At what pressure does Ga2InP3 (R3) reach a minimum direct gap of 1.108 eV, within 0.010 eV? I worked it out with PBEsol calculations in GPAW. Runs are only possible at 0, 1.5, 3 and 4.5 GPa, so I'll stick to those.

At 0 GPa the first calculation gives 0.890 eV. A run at one limit of the range gave a value that is too low. The search can only move inward from there. Next comes 1.5 GPa, with a result of 0.971 eV. A straight line through the last two runs reaches the target at about 4.0 GPa. The nearest setting I can use is 4.5 GPa, which gives 1.105 eV. That is within the tolerance, so I stopped there.